### Locating the share of Zn replaced by Mg at which Zn2SiGeN4 (P2_1) reached the desired lattice parameter c

The search concerned Zn2SiGeN4 (P2_1): at which share of Zn replaced by Mg would its lattice parameter c be 6.32 Å, within 0.01 Å? It was carried out with LDA in CP2K. No settings other than 0, 25, 75 and 100 % could be used for the runs.

The search began at 75 %, where the value came out at 6.45 Å.

As the result lay above the target and the direction was not yet known, a second run was made at 25 %. This gave 6.33 Å. It fell within the tolerance, so the search stopped at this point.